To find a crystal among 13 crystals that contain oxygen with a minimum direct gap of 7.574 eV to within 0.100 eV, sequential HSE06 calculations were carried out in VASP. All calculations used structures previously relaxed with PBEsol. The mean atomic mass, already known for every candidate, is listed in the following table.

| candidate | structure | mean atomic mass (u) |
|---|---|---|
| Ba3Pb2O7 | I4/mmm | 78.20 |
| LaScO3 | R3c | 46.37 |
| SbO2 | C2/c | 51.25 |
| HfTiSn2O8 | P-1 | 49.31 |
| Sc2GaInO6 | P-6m2 | 37.04 |
| Zr3HfO8 | Cm | 48.35 |
| AlTlO2 | Fd-3m | 65.84 |
| LaScO3 | C2/c | 46.37 |
| TiSi3O8 | Cmmm | 21.68 |
| SiCO4 | F-43m | 17.35 |
| MgO | wurtzite | 20.15 |
| Sc2O3 | R-3c | 27.58 |
| LaScSi2O7 | C2 | 32.00 |

Previous results on crystals that contain oxygen showed the mean atomic mass and the minimum direct gap mostly moving in opposite directions, those with a higher mean atomic mass having a smaller minimum direct gap. This guided the search.

The first candidate was Sc2O3, with a calculated minimum direct gap of 6.217 eV. The result fell short of the target, so a candidate with a lower mean atomic mass was calculated next. For SiCO4, with 17.35 u, the result was 7.569 eV. The result met the target of 7.574 eV within the tolerance, and this crystal was taken as the one sought.